The question was at which pressure the density of CaCoO3 (cubic perovskite) reached 4.80 g/cm³, within 0.01 g/cm³. I answered it with calculations using PBEsol in VASP. The calculations could only be run at 0, 4, 8 and 12 GPa.

The first run, at 4 GPa, gave 4.91 g/cm³. With the result too high, I used the fact that pressure raises the density to pick the side of the next step. 0 GPa gave 4.80 g/cm³. That met the target: at 0 GPa the value was 4.80 g/cm³, against 4.80 g/cm³, after two runs in total.